For TiSi2O6 (C2), the volume per atom should reach 13.7 Å³, within 0.1 Å³. The strain along [010] under uniaxial stress needed is found with LDA in GPAW 26.7.0. Calculations are available only at 0, +1.2, +2.4 and +3.6 %.

At +1.2 %, the first run gives 13.9 Å³. So far the result is too high, and stretching a crystal usually gives it more volume. The search therefore continues with 0 %, giving 13.7 Å³. The search therefore ends, since the result is within the tolerance.